## Pressure as a means of setting the lattice parameter a of LiZnSb (P6_3mc)

Using SIESTA with PBE+D3, we determine the pressure at which the lattice parameter a of LiZnSb (P6_3mc) comes to 4.4080 Å, allowing a tolerance of 0.0070 Å. Runs are limited to 0, 1.5, 3 and 6 GPa, and no intermediate settings are available.

At 6 GPa, the starting point, the result is 4.3277 Å. Physically, pressure usually shortens the lattice parameters. As the value so far is too low, the next run was made with 3 GPa, which yields 4.3854 Å.

A straight line through the last two runs reaches the target at about 1.8 GPa. The nearest available setting is 1.5 GPa, which gives 4.4211 Å. The target of 4.4080 Å falls between the results obtained for 1.5 GPa and 3 GPa, two adjacent settings, and both miss it by more than the tolerance. The search therefore ends with 1.5 GPa as the closest setting, at 4.4211 Å. A straight line through the two results reaches the target near 2.1 GPa.